We look for the biaxial strain in the (001) plane that brings the minimum direct gap of AlGaIn2O6 (Cm) to 0.971 eV (tolerance 0.020 eV), calculating with LDA in CP2K. Before the calculations, each structure was relaxed with PBE. Keep in mind that runs are restricted to 0, +1, +2 and +3 %.

Run one is at 0 % and yields 1.309 eV. Too high on the first run, at the edge of the range. Only one direction is left to search. With +1 %, the result is 1.202 eV. A straight line through the last two runs reaches the target at about +3.2 %. The nearest available setting is +3 %, which gives 0.983 eV. That matches 0.971 eV within the tolerance, so no more runs are needed.

Here are the runs from this text, listed in order.

\begin{tabular}{lr}
\hline
strain (\%) & minimum direct gap (eV) \\
\hline
0 & 1.309 \\
1 & 1.202 \\
3 & 0.983 \\
\hline
\end{tabular}